Using LMBJ in VASP 6.6.1, we looked for the biaxial strain in the (0001) plane at which the band gap of SnS2 (P6_3mc) comes to 2.022 eV, allowing a deviation of 0.010 eV. Each structure was first relaxed with r2SCAN+D3(BJ), and these calculations started from the result. Calculations are available only at -1, 0, +1 and +2 %, so the answer is limited to these settings.

A first calculation at 0 % yields 2.136 eV.
As the result is too high and the direction is not yet known, a second run at +1 % followed, giving 2.026 eV.
The target, 2.022 eV, is thus reached within the tolerance after two runs, and the search ends.